# Which of the crystals of space group I-42m has the wanted formation energy

Here I look among 11 crystals of space group I-42m for one with a formation energy of -0.9718 eV/atom within 0.1000 eV/atom, calculating each candidate in turn with MACE-MPA-0 in MACE. The table below shows the volume per atom for every candidate, taken from earlier calculations.

| candidate | volume per atom (Å³) |
|---|---|
| ScAl2BiO6 | 10.4 |
| LiHf2SbO6 | 13.1 |
| KHf2SbO6 | 13.6 |
| KLi2PS4 | 21.9 |
| GaCu2BS4 | 16.6 |
| NaHf2SbO6 | 13.3 |
| Ga4Sb3As | 28.2 |
| In4SbAsP2 | 29.5 |
| ZnCd3S4 | 24.6 |
| LaLuSc2O6 | 12.8 |
| BaAl2SnO6 | 11.5 |

Among crystals of space group I-42m, a larger volume per atom has mostly gone with a higher formation energy in earlier results, and this guides my choice.

First I calculate Ga4Sb3As: -0.1933 eV/atom. The result is above the target. Next I try ZnCd3S4, whose volume per atom is smaller (24.6 Å³), and obtain -0.6831 eV/atom. A straight line through the last two results puts the target at a volume per atom of about 22.5 Å³. Of the crystals left, KLi2PS4 comes nearest (21.9 Å³), and it gives -0.9771 eV/atom. With this I have found the crystal for the target of -0.9718 eV/atom after three runs.